### The share of P replaced by Bi at which PtP2 (Pa-3) attains a chosen density

For PtP2 (Pa-3), we searched for the share of P replaced by Bi that brings the density to 10.4 g/cm³, allowing a deviation of 0.2 g/cm³, using PET-OMat-S as implemented in UPET. Runs are available at 0, 25, 62.5, 75 and 100 % and at no other settings.

The first run, at 100 %, gives 12.7 g/cm³. Because the first run was already at a limit of the range and came out too high, the remaining choices all fall on one side. 75 % was next in line and produced 12.2 g/cm³. The last step went the right way but not far enough, so we continued to 62.5 %. This gives 11.9 g/cm³. Since the previous step had not gone far enough, we moved further in the same direction, to 25 %, which gives 10.4 g/cm³. That result lies within the tolerance, and no further runs were needed. The search took four runs in total.

The runs are gathered below, in the same order in which they were performed.

```
share replaced (%)	density (g/cm³)
100	12.7
75	12.2
62.5	11.9
25	10.4
```